Locating the pressure that yields a desired volume per atom for SrZn2Sb2 (P-3m1)

The aim is a volume per atom of 24.417 Å³ (tolerance 0.200 Å³) for SrZn2Sb2 (P-3m1), to be reached by varying the pressure. Calculations use PBEsol in GPAW 26.7.0. Calculations are available only at 0, 2, 4, 6 and 8 GPa.

We start at 0 GPa and obtain 26.325 Å³. 2 GPa is chosen next because the value is too high and pressure lowers the volume per atom. This run gives 25.340 Å³. Linear estimation from the two latest runs gives about 3.9 GPa. The nearest available setting is 4 GPa, which returns 24.521 Å³. No further adjustment is required, as this result meets the tolerance.